To find the biaxial strain in the (010) plane for which the density of ScInCu2O4 (C2/m) equals 5.66 g/cm³ within 0.01 g/cm³, we run a series of LDA calculations in CP2K 2026.2. We can run calculations at -4.5, -3, -1.5 and 0 %, and at no other settings.

We start at −4.5 %, which gives 5.91 g/cm³.
It is well established that stretching a crystal usually lowers its density. With the current value too high, the sensible next choice is −1.5 %, and it yields 5.74 g/cm³.
A straight line through the last two runs reaches the target at about −0.1 %. The nearest available setting is 0 %, which gives 5.66 g/cm³.
This is close enough to the target of 5.66 g/cm³, within the tolerance, and the search ends after three runs.

Here are all of the runs from this part, in the order in which they were made.

```
strain (%)	density (g/cm³)
-4.5	5.91
-1.5	5.74
0	5.66
```